### Tuning the band gap of Sr2ZrTiO6 (I4/m) by pressure

My aim in this section is to find the pressure at which Sr2ZrTiO6 (I4/m) attains a band gap of 2.66 eV, to within 0.01 eV. The calculations were done with PBE, using CP2K 2026.2. Calculations are available only at the following settings: 0, 2, 4, 6 and 8 GPa.

I started the search at 0 GPa, where the value comes out as 2.61 eV. I began at one end of the range of settings, and the result there was too low. All remaining candidates lie on the opposite side, so the second run uses 2 GPa. It gives 2.66 eV. This lies within the tolerance of the target, so I end the search here, after two runs.